The aim was to find the biaxial strain in the (110) plane that brings the strain normal to the plane of Na2S (antifluorite) to 0.82 %, within 0.20 %. I calculated it with LDA in CP2K. The answer has to come from runs at -3, -1.5, +1.5 and +3 %, as I cannot run at any other setting.

At +1.5 %, the first run gives -0.88 %. So far the value is too low. Since a crystal that is stretched in a plane usually gets thinner across it, I moved to -1.5 %, which gives 0.92 %. This is within the tolerance, so I ended the search here.